The question is at which biaxial strain in the (001) plane the volume per atom of Ga4Tl4Se7S (Pm) comes to 27.288 Å³ to within 0.070 Å³. It is answered by calculations with r2SCAN+rVV10 in VASP. The protocol allows calculations at 0, +1, +2 and +3 % and at no intermediate or further settings.

At 0 % the first result is 27.090 Å³.
The current result is too low. It is known that stretching a crystal usually gives it more volume, so the search moves to +2 %, where the value is 27.670 Å³.
A straight line through the last two runs reaches the target at about +0.7 %. The nearest available setting is +1 %, which gives 27.435 Å³.
At this point the search stops without success. The results for the adjacent settings 0 % and +1 % lie on either side of the target of 27.288 Å³, but neither is within the tolerance. Setting +1 % is the closer, with 27.435 Å³. Drawing a straight line between the two results gives about +0.6 % for the target.